# The formation energy of crystals of space group Pm: looking for a target value

The question in this section is which of 13 crystals of space group Pm has a formation energy of -0.4052 eV/atom, to within 0.0300 eV/atom. The formation energy was calculated one candidate at a time with PBE+D3(BJ) in VASP.

The following table shows the volume per atom of each candidate, which was obtained in earlier calculations.

```
candidate       volume per atom (Å³)
ZrHfSe3O3                      18.35
ZrTi3Te2Se6                    22.73
TaMo3Te3Se5                    21.75
Mo4Te2SeS5                     19.27
Sb4TeSeS2I4                    30.77
Al2Ga2In4Se5S3                 25.80
Zr2Sn2Se3S5                    23.53
Bi4Sb4Te6Se5S                  29.53
In8Te3Se3S2                    30.83
YTaSe5S                        22.22
TaMoS4                         17.77
WMo3Se5S3                      18.89
PtSn3Se3S5                     22.29
```

Among crystals of space group Pm, previous results show that the formation energy is mostly higher where the volume per atom is larger, so the choice was guided by the volume per atom.

1. I began with Mo4Te2SeS5, which gives -0.7526 eV/atom.
2. Since the result is too low, I moved to Zr2Sn2Se3S5, whose volume per atom is larger at 23.53 Å³, and this gives -0.9363 eV/atom.
3. This is further from the target than before, despite the volume per atom of Zr2Sn2Se3S5, so the volume per atom alone cannot guide the search. I carried on nonetheless. Since the result is too low, I moved to Sb4TeSeS2I4, whose volume per atom is larger at 30.77 Å³, and this gives -0.4720 eV/atom.
4. The value is below the target, so the next candidate has a larger volume per atom. This is In8Te3Se3S2 (30.83 Å³), which gives -0.4068 eV/atom.

This lies close enough to the target of -0.4052 eV/atom, so the search ended with this crystal after four runs.